We searched 10 crystals that contain zirconium for one with a band gap of 2.55 eV, to within 0.07 eV. Candidates were calculated one after the other with PBE+D3(BJ) in VASP.

Below, the candidates are listed together with their formation energy from earlier calculations.

```
candidate,structure,formation energy (eV/atom)
ZrTiBr3Cl3,P31m,-1.67
Zr2TiMoSe8,P2/m,-1.01
ZrHf2TeSe5,Cm,-1.25
ZrHf2S6,P-31m,-1.68
ZrHfP2Cl2,Pm,-1.15
ZrW3Se5S3,P3m1,-0.79
ZrTiCl8,P-1,-1.79
ZrPt3Se8,C2/m,-0.56
ZrHfSnS6,P3m1,-1.30
ZrSn2SeS5,P3m1,-0.87
```

Earlier results for crystals that contain zirconium show that those with a higher formation energy mostly have a smaller band gap. We use this to guide the choice of candidates.

1. The search begins with ZrTiBr3Cl3. Its band gap is 0.00 eV.
2. This is too low, so the next candidate should have a lower formation energy. We chose ZrTiCl8, with a formation energy of -1.79 eV/atom, which gives 2.52 eV.

This crystal is the one we were looking for, and the search ends here.